We are looking for a crystal with a band gap of 4.1 eV, within 0.2 eV, among 10 crystals of three elements. The band gap of each candidate is calculated with PBEsol in GPAW, one by one. The crystal structures were relaxed beforehand with LDA, a different method from the one used for these values.

To guide the search, the mean atomic mass of each candidate is listed below:

| candidate | mean atomic mass (u) |
|---|---|
| ZnSnTe2 (I4/mcm) | 109.82 |
| MgZn2O3 (Cm) | 33.84 |
| ZrHf3O8 (P-4m2) | 62.89 |
| ZnCdF4 (Cmmm) | 42.30 |
| Tl3CoAu (P3m1) | 173.81 |
| In2TeS (Amm2) | 97.32 |
| AgPtPb (Imma) | 170.05 |
| SiSe2O6 (P2_1/c) | 31.34 |
| ZnCd5O6 (P-3m1) | 60.29 |
| CsCd4As3 (P4/mmm) | 100.91 |

Past results for crystals of three elements point the way, since a higher mean atomic mass in these crystals has mostly come with a smaller band gap.

Our first calculation, for AgPtPb, gives 0.0 eV. Since the value falls short, we look for a lower mean atomic mass and choose ZnCd5O6, with 60.29 u. Its result is 0.0 eV. That is too low, so the next pick has a lower mean atomic mass: SiSe2O6, at 31.34 u. It gives 4.2 eV. That matches the target of 4.1 eV, so this crystal is the one the search was after.